For PtS2 (CdI2 type), the biaxial strain in the (0001) plane is varied until the band gap comes within 0.030 eV of 0.777 eV. All runs use PBE in Elk. rev-vdW-DF2 was used for the preceding structure relaxation. Only -3.6, -2.4, -1.2 and 0 % can be used as settings.

Starting at 0 % gives a value of 0.246 eV. The search began at the end of the range. That first value was too low. So the remaining settings all lie on one side. Next comes -2.4 %, which gives 0.626 eV.

The last two points, joined by a straight line, meet the target at about -3.4 %. The closest setting on offer is -3.6 %. There the value is 0.780 eV. The search ends here, after three runs. The result is within the tolerance.